At which pressure does ZrO2 (P2_1/c) have a lattice parameter c of 5.248 Å? A deviation of up to 0.010 Å is accepted. The search uses PBE calculations run in GPAW 26.7.0. The set of accessible settings is limited to 0, 3, 6 and 12 GPa.

At 0 GPa, the first run gives 5.360 Å. The last result was too high. It follows from physics that pressure usually shortens the lattice parameters. The search accordingly proceeds to 3 GPa. The run gives 5.315 Å.

A linear estimate from the last two runs gives about 7.5 GPa. The closest setting available is 6 GPa. The run there gives 5.249 Å. This value is within the tolerance around the target of 5.248 Å. The search is complete after three runs.